The question now is at which strain along [100] under uniaxial stress the maximum zone-centre phonon frequency without LO shift of Na2NiO2 (Immm) reaches 592 cm⁻¹, to within 1 cm⁻¹. I answer it with PBEsol calculations in VASP. The runs I have available cover 0, +1, +2 and +3 % and nothing in between.

At 0 % I obtain 595 cm⁻¹. My first run used a setting at one end of the range, and the value came out too high. That leaves settings on one side only, so I try +2 % next, which gives 588 cm⁻¹. If the value changed linearly, the target would be reached at about +0.9 %. The closest available setting is +1 %. It gives 592 cm⁻¹. That is within the tolerance, so I stop here.